The question is at which biaxial strain in the (010) plane the density of LiLa2RuO6 (P2_1/c) comes to 6.402 g/cm³, within 0.006 g/cm³. The runs use PBE in Quantum ESPRESSO. The available settings are -2.25, -1.5, -0.75 and 0 %. No other setting can be run.

Run 1 is at 0 %. It gives 6.323 g/cm³. The value is too low. We know that stretching a crystal usually lowers its density. So we move to -1.5 %. The result is 6.386 g/cm³.

Right direction, too short a step. Next run further on, at -2.25 %: 6.417 g/cm³. Between -2.25 % and -1.5 % there is no further setting. The target 6.402 g/cm³ lies between their results. Neither is within the tolerance. We report -2.25 % as the closest, with 6.417 g/cm³. A straight line through the two results gives about -1.89 %.